Question: at which strain along [010] under uniaxial stress does the density of Pt3Ge2 (Cmcm) reach 15.15 g/cm³, within 0.01 g/cm³? Answered with PBEsol calculations in GPAW. Calculations can be done at -2.4, -1.2, 0, +1.2 and +2.4 % only.

The first run, at -1.2 %, gives 15.21 g/cm³.

So far the result is too high. Because stretching a crystal usually lowers its density, the search moves to +1.2 %. The result there is 15.14 g/cm³. This is within the tolerance, so the search ends.